Selecting a crystal from crystals that contain sulfur by its maximum zone-centre phonon frequency without LO shift

We search 10 crystals that contain sulfur for a crystal with a maximum zone-centre phonon frequency without LO shift of 280 cm⁻¹, accepting deviations up to 9 cm⁻¹. Each candidate is calculated separately with PET-OMAD-S in UPET 0.3.1.

Values of the mean nearest-neighbour distance from earlier calculations are available for all candidates and are listed below.

| candidate | structure | mean nearest-neighbour distance (Å) |
|---|---|---|
| Al4PS3N | P-6m2 | 2.31 |
| NaInS2 | R-3m | 2.70 |
| Zn2Cd2SeS3 | P3m1 | 2.41 |
| Sn4Se3S5 | R3m | 2.61 |
| BeCd2SeS2 | Imm2 | 2.36 |
| Sc2GeS4 | I-4m2 | 2.54 |
| SrCa3S | Pm-3m | 3.05 |
| Cs2GeCS | P-6m2 | 2.67 |
| Nb3Cu2TeS6 | Amm2 | 2.37 |
| PtSnS4 | P2/m | 2.40 |

Since earlier results for crystals that contain sulfur show a lower maximum zone-centre phonon frequency without LO shift mostly accompanying a larger mean nearest-neighbour distance, this relation serves as a guide in the search.

The first candidate is Al4PS3N, for which the maximum zone-centre phonon frequency without LO shift comes out as 512 cm⁻¹. The result is above the target, so we continue with Cs2GeCS, a candidate with a larger mean nearest-neighbour distance (2.67 Å), and obtain 546 cm⁻¹. Against the expectation, the value for Cs2GeCS lies further from the target, which shows that the mean nearest-neighbour distance does not determine the outcome by itself. We proceed with the search. To bring the value down toward the target, a crystal with a larger mean nearest-neighbour distance is chosen next: SrCa3S, at 3.05 Å, which gives 226 cm⁻¹. To raise the value toward the target, a crystal with a smaller mean nearest-neighbour distance is chosen next: NaInS2, at 2.70 Å, which gives 278 cm⁻¹. With this value inside the tolerance, the crystal sought has been found, and the search ends after four runs.